We want to know the biaxial strain in the (0001) plane for which the mean nearest-neighbour distance of LaLuY2O6 (P3m1) comes to 2.277 Å within 0.002 Å. Calculations with MACE-MPA-0, carried out in MACE 0.3.16, will tell us. You are limited to the settings -2.25, -1.5, -0.75 and 0 %, and no runs can be made at values in between.

Our first run is at 0 %, and it comes out at 2.308 Å. Our current result is too high, and we know that stretching a crystal usually moves its atoms apart. This tells us which side of the range to search, and the next run, with −0.75 %, gives 2.297 Å.

The linear estimate based on the last two runs is about −2.11 %. Since −2.25 % is the nearest setting we have, we run there and find 2.276 Å. Since the value now falls within the tolerance, no further runs are needed, and the search finishes after three runs.